Calculations with GLLB-SC in GPAW are used to find the biaxial strain in the (001) plane at which ScInSiGeO7 (P1) has a minimum direct gap of 6.126 eV. A deviation of up to 0.007 eV is accepted. Relaxation of the structures was done earlier, using r2SCAN. The search is limited to the settings -1, -0.5, 0, +0.5 and +1 %, since runs are possible there and nowhere else.

The first setting is −0.5 %, and it gives 6.190 eV.

That is too high. One run does not show which way to go, so a second run is made at −1 %. It gives 6.215 eV.

A linear estimate from the last two runs points to about +0.78 %. The closest setting on offer is +1 %. It gives 6.083 eV.

A straight line through the last two runs reaches the target at about +0.35 %. The nearest available setting is +0.5 %, which gives 6.124 eV.

This result is close enough to the target, so no further run is needed.